Search among films with (001) faces for a wanted ionisation energy

The task was to find which of 10 films with (001) faces had an ionisation energy of 7.14 eV, within 0.20 eV. The ionisation energy was calculated with PBEsol in Quantum ESPRESSO 7.5 for one candidate at a time.

Earlier calculations had given the mean nearest-neighbour distance for every candidate. The values were as follows.

```
candidate,crystal structure,film,mean nearest-neighbour distance (Å)
RbAuTe(001),Pmma,21.6 Å,2.96
Cs2Te(001),Pnma,22.8 Å,3.69
MgZr2O5(001),Cmcm,10.4 Å,1.97
ZnSiO3(001),C2/m,5.5 Å,1.77
RuTe2(001),Pa-3,12.8 Å,2.59
TiSiO4(001),P2/c,6.7 Å,1.79
NaIO4(001),I4_1/a,8.8 Å,1.91
Ti3S2O4(001),–,"7 Å, S at the surface",2.01
GaN(001),–,"8 Å, Ga at the surface",2.09
BaSiN2(001),Cmce,3.8 Å,1.88
```

Among films with (001) faces, earlier results indicated that the ionisation energy was mostly lower where the mean nearest-neighbour distance was larger. The search was guided by this.

The search began with RbAuTe(001). Its ionisation energy was calculated as 3.50 eV.

The value fell short of the target, so the search turned to a crystal with a smaller mean nearest-neighbour distance, ZnSiO3(001) at 1.77 Å. The result was 7.12 eV.

This was the crystal in question, found after two runs.